At which strain along [010] under uniaxial stress does the uniaxial stress of W3MoSe8 (Pmm2) reach 0.81 GPa, within 0.20 GPa? This is answered here by calculations with PBE+D3(BJ) in VASP 6.6.1. Calculations are available only at the following settings: -3, -1.5, +1.5 and +3 %.

Run one is made at -1.5 %. It gives -1.13 GPa. The value so far is too low. Since more stretching needs more tensile stress, the next setting to try is +3 %, which gives 1.51 GPa. Drawing a straight line through the last two points gives about +1.8 % for the target. The nearest setting we can use is +1.5 %. It gives 0.86 GPa. This is close enough to 0.81 GPa to stop, after three runs in total.